This memo describes a search for the strain along [11-20] under uniaxial stress at which Li2MgPbP2O8 (P-3) has a volume per atom of 11.205 Å³, within 0.005 Å³. Each run is a calculation with CHGNet 0.3.0 in the chgnet package. Calculations can be run only at the following settings: -1.6, -0.8, 0, +0.8 and +1.6 %.

The first run, at 0 %, gives 11.221 Å³.

So far the result is too high. It is known that stretching a crystal usually gives it more volume, and this points to -0.8 % as the next setting. That run gives 11.196 Å³.

The search ends without a setting inside the tolerance. Settings -0.8 % and 0 % are neighbours, and their results bracket 11.205 Å³ without either falling within range. Of the two, -0.8 % comes closest with 11.196 Å³. Interpolating linearly between them puts the target at about -0.51 %.